The question is at which biaxial strain in the (100) plane the volume per atom of WMo5 (C2/m) comes to 15.56 Å³, within 0.03 Å³. It is settled by PBEsol calculations run in VASP 6.6.1. We can run at 0, +1, +2 and +3 %, nothing in between.

Run one is at 0 % and gives 15.41 Å³. Current result too low, and stretching a crystal usually gives it more volume, so the search moves to +2 %. Result: 15.76 Å³. The last two runs give a linear estimate of about +0.9 %. Nearest available: +1 %, with 15.58 Å³. The search ends with this run, as the result lies within the tolerance.

All runs above, in order of execution:

| strain (%) | volume per atom (Å³) |
|---|---|
| 0 | 15.41 |
| 2 | 15.76 |
| 1 | 15.58 |